A search among crystals of space group R3m for a chosen density

The question was which of 12 crystals of space group R3m had a density of 3.27 g/cm³, within 0.30 g/cm³. The density was calculated with SevenNet-l3i5 in SevenNet, one candidate at a time. The mean atomic mass of each candidate was already known and is listed in the following table.

```
candidate	mean atomic mass (u)
ZnHgTeSe	118.1
Zr2Hf2CN2	82.8
InCuO2	52.6
Fe2Co2Ni	57.6
Cd2AgAuBi2	157.9
GaB3Sb2P2	51.0
MgZn4S5	44.6
TiSiC2	25.0
TaWSiC	101.2
ScAl2Ga2N5	30.8
CdSnTeSe	109.4
ZrTiPb2O6	64.9
```

Earlier results for crystals of space group R3m had shown that those with a higher mean atomic mass mostly had a higher density, and this guided the choice.

1. The first crystal calculated was ZrTiPb2O6. Its density came out at 7.70 g/cm³.
2. As the value was above the target, TiSiC2 was calculated next, having a lower mean atomic mass, 25.0 u. It gave 3.47 g/cm³.

It was thus the crystal that had been looked for, with a result matching the target of 3.27 g/cm³.